At which biaxial strain in the (0001) plane does the volume per atom of AlAsO4 (P3_121) reach 14.697 Å³, within 0.050 Å³? We answer this with a series of PBE calculations in GPAW. Runs were possible at 0, +1, +2 and +3 % and at no other settings, which limits the question to these points.

The first run, at +3 %, gives 15.255 Å³. The value so far was too high. Because stretching a crystal usually gives it more volume, the next run used +2 %, which gave 15.030 Å³.

The direction was right, the distance not yet sufficient, so the next run at +1 % gives 14.803 Å³. The previous step moved toward the target without reaching it, so we continue to 0 %, which yields 14.577 Å³. Between 0 % and +1 %, two neighbouring settings, the result crosses 14.697 Å³, but neither value is close enough to count. The best available is +1 %, which gives 14.803 Å³. Interpolating linearly between the two suggests that the target would be met at about +0.5 %.